Strain along [110] under uniaxial stress as a handle on the band gap of Ge3N4 (I-43d)

We look for the strain along [110] under uniaxial stress at which Ge3N4 (I-43d) has a band gap of 1.77 eV, within 0.01 eV, using PBEsol in Quantum ESPRESSO. Runs are possible only at the following settings: -2.4, -1.2, 0, +1.2 and +2.4 %.

The search begins with a run at −2.4 %, which gives 1.91 eV.

An extreme setting was used first, and the result was too high. The remaining candidates all lie on one side of it. Next is 0 %, with a result of 1.87 eV.

The last step went the right way but not far enough, so we go further, to +1.2 %. It gives 1.77 eV.

The result lies within the tolerance, and the search is done after three runs.

For reference, here are all the runs in the order they were carried out.

| strain (%) | band gap (eV) |
|---|---|
| −2.4 | 1.91 |
| 0 | 1.87 |
| 1.2 | 1.77 |